### Matching a target mean nearest-neighbour distance in BN (zinc blende) by varying the share of B replaced by In

The share of B replaced by In is sought at which the mean nearest-neighbour distance of BN (zinc blende) reaches 2.177 Å, within 0.030 Å. This is answered by calculations with PET-MAD-S 1.6 in UPET. No settings other than 0, 25, 50, 75 and 100 % can be used for the runs.

The first run is made at 25 %. It gives 1.710 Å. This is too low. From one run, the direction is not known. So a second run is made at 50 %. It gives 1.778 Å. The target is approached but not reached. A run further on, at 75 %, gives 1.827 Å. The last step went the right way, but not far enough. So 100 % is tried, further on. It gives 2.163 Å. This is within the tolerance, and the search ends.